Among 8 crystals with the cubic perovskite structure that contain chlorine, a crystal is sought whose lattice parameter a is 5.57 Å ± 0.01 Å. Candidates are calculated one by one with r2SCAN in VASP 6.6.1. The following table gives the known mean atomic mass of all candidates.

```json
[
  {"candidate": "CsSnCl3", "mean atomic mass (u)": 71.59},
  {"candidate": "CsCaCl3", "mean atomic mass (u)": 55.87},
  {"candidate": "LiCdCl3", "mean atomic mass (u)": 45.14},
  {"candidate": "CsGeCl3", "mean atomic mass (u)": 62.38},
  {"candidate": "CsInCl3", "mean atomic mass (u)": 70.82},
  {"candidate": "KPbCl3", "mean atomic mass (u)": 70.53},
  {"candidate": "LiHgCl3", "mean atomic mass (u)": 62.78},
  {"candidate": "KHgCl3", "mean atomic mass (u)": 69.21}
]
```

Earlier results for crystals with the cubic perovskite structure that contain chlorine show that those with a higher mean atomic mass mostly have a larger lattice parameter a. This guides the choice of the next candidate. The first run, on CsCaCl3, yields 5.41 Å. Too low. Next: LiHgCl3, with a higher mean atomic mass (62.78 u). Result: 5.25 Å. The result for LiHgCl3 runs counter to the expected trend and moves away from the target, which shows that more than the mean atomic mass is involved. Further candidates are calculated. Since the value lies below the target, CsSnCl3 is chosen for its higher mean atomic mass of 71.59 u. It yields 5.57 Å. This is the crystal sought. The search is complete after three runs.